Runs with rVV10 in the unnamed plane-wave code are to find the pressure at which the lattice parameter a of H2C4SN (P2_1/c) is 3.5945 Å, within 0.0200 Å. The settings are limited to 0, 1.5, 3, 4.5 and 6 GPa.

Start at 0 GPa, giving 3.8240 Å. So far the value is too high. It is known that pressure usually shortens the lattice parameters, so the next run uses 3 GPa and gives 3.5868 Å. This lies within tolerance. No further runs are needed.